Effective electron mass of W2Mo2Se7S (P3m1) against biaxial strain in the (0001) plane, aiming for a target value

Runs with PBE+D3(BJ) in GPAW 26.7.0 are used to pin down the biaxial strain in the (0001) plane at which the effective electron mass of W2Mo2Se7S (P3m1) equals 0.58 mₑ, to within 0.01 mₑ. The set-up allows -2.4, -1.6, -0.8 and 0 % only, so any answer has to come from one of these.

Starting at 0 %, the result is 0.66 mₑ.

Value too high on the first run, at the limit of the range. With only one side left to try, -0.8 % is the obvious next step. It returns 0.61 mₑ.

The last two runs, joined by a straight line, point to roughly -1.28 %. Running at -1.6 %, the nearest available, gives 0.56 mₑ.

Closing this one unmatched. -1.6 % is the closest result (0.56 mₑ), but like its neighbour it sits outside the tolerance. Since 0.58 mₑ lies between the results for -1.6 % and -0.8 %, a straight-line estimate puts it at about -1.28 %.